Calculations with PBEsol in SIESTA 5.4.2 are performed on one candidate at a time to find which of 15 crystals that contain zirconium has an effective electron mass of 0.424 mₑ, within 0.030 mₑ. Earlier calculations provide the minimum direct gap for each candidate, as summarized below.

| candidate | structure | minimum direct gap (eV) |
|---|---|---|
| ZrGeO4 | Cmmm | 1.11 |
| Zr4HfO10 | R-3m | 3.65 |
| MgZrAl2O6 | P4/mmm | 2.64 |
| Sr2ZrHfO6 | P4/m | 3.51 |
| ZrZnAl2N4 | Pm | 2.61 |
| ZrSi5C6 | P31m | 1.32 |
| ZrO2 | P2_1/c | 3.55 |
| ZrHf2TiO8 | P2 | 3.00 |
| Mg2ZrTiO6 | P4/mmm | 1.13 |
| ZrAlAu | half-Heusler | 0.44 |
| ZrSi2GeO8 | P2/m | 1.34 |
| ZrHf4O10 | C2/m | 3.60 |
| CaZrSO2 | P4/mmm | 2.45 |
| Sr2ZrHfO6 | I4/m | 3.87 |
| Zr2HfO6 | P-3m1 | 3.64 |

Earlier results for crystals that contain zirconium show that those with a larger minimum direct gap mostly have a larger effective electron mass. This trend was used to guide the choice of candidates. For ZrO2, the first crystal calculated, the effective electron mass comes out as 1.367 mₑ. The value is too high, and ZrAlAu, having a smaller minimum direct gap of 0.44 eV, is therefore examined. It gives 0.286 mₑ. A straight line through the last two results places the target at a minimum direct gap of about 0.84 eV. Of the remaining candidates, ZrGeO4 comes nearest (1.11 eV) and gives 0.338 mₑ. Linear estimation based on the previous two results points to a minimum direct gap of about 2.22 eV. Accordingly, CaZrSO2, with 2.45 eV, is calculated next, giving 0.419 mₑ. The target of 0.424 mₑ is reached within the tolerance, and the search was completed after four runs with this crystal.